Calculations with PBE in CP2K are used to find, among 10 films that contain aluminium, a crystal with a density of states near the Fermi level of 0.48 states/eV per atom, within 0.02 states/eV per atom. The candidates are treated one at a time.

Previous calculations have established the mean nearest-neighbour distance of each candidate. The table below presents these values.

\begin{tabular}{lrrr}
\hline
candidate & crystal structure & film & mean nearest-neighbour distance (Å) \\
\hline
MgSc6Al3Ag2(110) & – & 7 Å, Ag at the surface & 2.913 \\
AlNiPdBi(100) & Pmn2\_1 & 4.2 Å & 2.475 \\
Al2WMoSi2(100) & – & 8 Å, Al at the surface & 2.605 \\
Ti3AlSi2(100) & – & 10 Å, Al at the surface & 2.479 \\
AlNi(001) & P2\_13 & 9.3 Å & 2.412 \\
AlCo2Si2(0001) & P-3m1 & 18.5 Å & 2.309 \\
Al4Cd(10-11) & R-3m & 7.5 Å & 2.756 \\
TiAl3CuPt(010) & Amm2 & 3.7 Å & 2.544 \\
TiAl2(010) & Cmmm & 6.0 Å & 2.741 \\
TiAl(101) & P4/mmm & 13.9 Å & 2.785 \\
\hline
\end{tabular}

As earlier results for films that contain aluminium show, those with a larger mean nearest-neighbour distance mostly have a higher density of states near the Fermi level as well, and this relationship informs the order in which candidates are examined. The search begins with Ti3AlSi2(100), for which the calculation gives 0.69 states/eV per atom. This value is too high, so a crystal with a smaller mean nearest-neighbour distance is considered next: AlNi(001), whose mean nearest-neighbour distance is 2.412 Å. It gives 0.37 states/eV per atom. Linear estimation from the two latest results indicates a mean nearest-neighbour distance of about 2.435 Å. Of those remaining, AlNiPdBi(100) (2.475 Å) is the nearest, and it gives 0.57 states/eV per atom. The search ends here without success. On the basis of the results so far and the rule that directed the search, the wanted crystal would have a mean nearest-neighbour distance between 2.412 Å and 2.475 Å. Among the candidates not yet tried, none lies in this interval. The closest value reached was AlNiPdBi(100)'s, 0.57 states/eV per atom.